**On the biaxial strain in the (110) plane required for a given strain normal to the plane of Al (fcc)**

The question considered here is which biaxial strain in the (110) plane gives Al (fcc) a strain normal to the plane of -0.76 %, to within 0.08 %. It is answered with PET-OMAD-S calculations carried out in UPET. The set of settings at which calculations were possible is limited to -1, -0.5, +0.5 and +1 %.

The starting point is +0.5 %, for which the calculation returns -0.40 %.

Given that the present result is too high, and given that a crystal that is stretched in a plane usually gets thinner across it, the appropriate next setting is +1 %. It gives -0.78 %. The target is thus reached within the tolerance, and the search ends here.